### RuSi (P2_13): control of the density by variation of the strain along [110] under uniaxial stress

The strain along [110] under uniaxial stress at which the density of RuSi (P2_13) reaches 8.26 g/cm³, within 0.01 g/cm³, is determined from calculations with HSE06 in the unnamed plane-wave code. The set of settings for which runs are possible is limited to 0, +0.8, +1.6 and +2.4 %.

A first run at 0 % gives 8.35 g/cm³. Because stretching a crystal usually lowers its density, and the current value is too high, the search was moved to +1.6 %. There, 8.28 g/cm³ was obtained. A linear estimate from the last two runs places the target at about +2.06 %. The calculation is therefore performed at +2.4 %, the closest available setting, and yields 8.25 g/cm³. The target of 8.26 g/cm³ is met at +2.4 %, where 8.25 g/cm³ is obtained.